# Ru2Mo2CN3 (P3m1) and pressure: a step-by-step search for a wanted lattice parameter c

Here we search for the pressure that brings the lattice parameter c of Ru2Mo2CN3 (P3m1) to 11.37 Å, to within 0.01 Å. Each trial is a calculation with PBE in VASP. Only 0, 4, 8 and 12 GPa are available as settings for the runs, and any answer must be chosen from among them.

The first run is made at 0 GPa and gives a value of 11.45 Å.

Since the result so far is too high and since pressure usually shortens the lattice parameters, the sensible next step is 8 GPa. Running it gives 11.30 Å.

If we draw a straight line through the two most recent results, it meets the target near 4.3 GPa. We therefore run at 4 GPa, the closest available setting, and get 11.37 Å.

This is close enough to 11.37 Å to count as a match, so no further runs are needed. In total we made three runs.

The following table sums up each run discussed so far, starting with the earliest.

```
pressure (GPa)  c (Å)
0               11.45
8               11.30
4               11.37
```